At what biaxial strain in the (100) plane does the mean nearest-neighbour distance of YB3O6 (Ibam) come to 1.4796 Å, within 0.0010 Å? To find out, calculations were run with r2SCAN in the unnamed code. Calculations are available only at the settings -2.4, -1.2, 0, +1.2 and +2.4 %.

Starting at 0 %, the calculation produces 1.4745 Å. It is established that stretching a crystal usually moves its atoms apart. Since the value so far is too low, the search moved to +2.4 %, where the calculation gave 1.4829 Å.

From the last two runs, a linear estimate puts the target at roughly +1.5 %. At +1.2 %, the nearest setting available, the result is 1.4791 Å. This meets the target of 1.4796 Å within the tolerance, and the search concludes after three runs.